**Finding the pressure that gives C (diamond) a chosen lattice parameter a**

We want the lattice parameter a of C (diamond) at 3.5548 Å, within 0.0010 Å. Calculations with Tersoff in LAMMPS tell us which pressure achieves this. Here the calculation accepts only a few settings, namely 0, 2, 4, 6 and 8 GPa.

We begin at 8 GPa, which gives 3.5441 Å.

So far the result is too low. We know that pressure usually shortens the lattice parameters. This points us to 4 GPa, and the run there gives 3.5547 Å. The result matches 3.5548 Å within the tolerance, which ends the search.